The question is at which thickness of a film with (110) faces the ionisation energy of BN (zinc blende) reaches 6.67 eV, within 0.01 eV. Calculations with PBE in SIESTA answer it. The calculations rest on structures relaxed earlier with PBEsol. Calculations are available only at 5.1, 6.4, 7.6 and 8.9 Å, so the answer must be chosen from these settings.

The search begins at 5.1 Å with a value of 6.50 eV. The value from the first run, made at a limiting setting, falls below the target. The search therefore continues on the only side left, where 7.6 Å gives 6.61 eV. As the previous step helped but did not suffice, the setting is moved on to 8.9 Å. The result is 6.67 eV. This agrees with the target of 6.67 eV within the tolerance, so the search ends after three runs.